The task is to find the biaxial strain in the (100) plane at which Ni3PtGe4 (Pm) has a mean nearest-neighbour distance of 2.4021 Å, to within 0.0008 Å. Calculations with MACE-MPA-0, run in MACE 0.3.16, are used for this. Only the settings 0, +0.75, +1.5 and +2.25 % can be computed.

Starting at 0 %, the calculation gives 2.4005 Å. The current value is too low, and stretching a crystal usually moves its atoms apart. Accordingly, +1.5 % is chosen next. It gives 2.4095 Å. Since the target falls between the values at 0 % and +1.5 %, the next run is at +0.75 %. It gives 2.4046 Å. Thus no setting qualifies. The target of 2.4021 Å is bracketed by 0 % and +0.75 %, adjacent in the list of settings, and both fall outside the tolerance. Closest: 0 %, with 2.4005 Å. Linear interpolation between the two results: about +0.29 %.

In order of execution, the runs described above are as follows.

| strain (%) | mean nearest-neighbour distance (Å) |
|---|---|
| 0 | 2.4005 |
| 1.5 | 2.4095 |
| 0.75 | 2.4046 |